# Tuning the minimum direct gap of AlGaPN (P3m1) through the thickness of a film with (11-20) faces

Our question concerns AlGaPN (P3m1): what thickness of a film with (11-20) faces brings its minimum direct gap to 0.8 eV, give or take 0.1 eV? To find out, we run PBEsol calculations in VASP. The set of possible settings is fixed: runs can be made at 3.5, 5.2, 7 and 8.7 Å, but not at any other value.

As a starting point we take 3.5 Å, and the result is 2.5 eV.
Since the first run already sat at an end of the range and came out too high, the search can only move the other way. 7 Å gives 1.3 eV.
Since the last step helped but fell short, we take a further step to 8.7 Å. The result is 0.8 eV.
This meets the target of 0.8 eV within the tolerance, and the search is complete.